At what biaxial strain in the (100) plane is the mean nearest-neighbour distance of In2Cu2Se3S (C2) equal to 2.402 Å, within 0.001 Å? PET-MAD-S 1.6 calculations in UPET give the answer. The search is limited to 0, +1.5, +3 and +4.5 %, as runs at other settings are not possible.

Starting at +3 % gives 2.410 Å.

The current value is too high. It is known that stretching a crystal usually moves its atoms apart. This points to 0 %, and the run there gives 2.394 Å.

A linear estimate from the last two runs puts the target near +1.5 %. The closest setting, +1.5 %, gives 2.402 Å.

This is within the tolerance of the target, so the search ends.